The task is to find, among 10 crystals that contain titanium, a crystal whose effective hole mass is 1.810 mₑ to within 0.050 mₑ. Each candidate is calculated in turn with LDA+U, using SIESTA. All calculations start from structures that were relaxed with PBEsol in a previous step.

From earlier calculations we know the band gap of each candidate, and these values are collected in the table that follows.

```
candidate      structure  band gap (eV)
Sr2ZrTiO6           Amm2          2.908
Mg4TiSnO8           P2/m          3.093
TiSnPb2O6           Pmm2          1.931
ZrTiPb2O6           P4mm          2.237
Li4Ti2SiGeO10      P-4m2          3.769
BaTi2PbO6           I4mm          2.211
ZrTiPb2O6         P4/mbm          1.767
Mg2TiSnO6             R3          3.228
ZrTiPb2O6         P4/mcc          2.110
ZrTiO4            I4_1md          2.623
```

For crystals that contain titanium, earlier results suggest that a larger band gap mostly goes with a larger effective hole mass. This trend helps us decide which candidate to try next.

The first candidate is BaTi2PbO6, and the calculation gives 0.861 mₑ.

Too low. A crystal with a larger band gap should bring us closer, so we try Mg2TiSnO6 with 3.228 eV, which gives 1.792 mₑ.

This crystal is therefore the one we were looking for, and the search ends here.